This entry tracks the search for the pressure that brings the lattice parameter a of TaCo3 (R-3m) to 5.02 Å, within 0.01 Å, using PBEsol calculations in GPAW. Keep in mind that results exist only at 0, 5, 10 and 15 GPa.

A first calculation at 5 GPa comes out at 5.07 Å.

So far the result is too high. We know that pressure usually shortens the lattice parameters, so the search moves to 15 GPa. That run gives 5.02 Å. This lands within the tolerance around the target of 5.02 Å, so no further runs are needed.